## Screening crystals of space group R-3 that contain oxygen by minimum direct gap

Which crystal, of 9 crystals of space group R-3 that contain oxygen, reaches a minimum direct gap of 1.1 eV, within 0.1 eV? Candidates are calculated singly with rev-vdW-DF2 in VASP. For every candidate the mean atomic mass is known in advance:

```
candidate,mean atomic mass (u)
ZnSnO3,46.42
CdSnO3,55.82
Si2H2O3,15.17
HfSnO3,69.04
Ge2H2O3,27.90
MgGeO3,28.99
GeSiO3,29.74
MgSnO3,38.20
Sn2S3O12,30.92
```

Among crystals of space group R-3 that contain oxygen, a higher mean atomic mass has mostly gone with a smaller minimum direct gap in earlier results. The choice follows this trend.

The first candidate is ZnSnO3, with a minimum direct gap of 1.4 eV.

The result exceeds the target, so a crystal with a higher mean atomic mass follows. CdSnO3, with 55.82 u, gives 1.1 eV.

This crystal meets the target of 1.1 eV, and the search ends after two runs.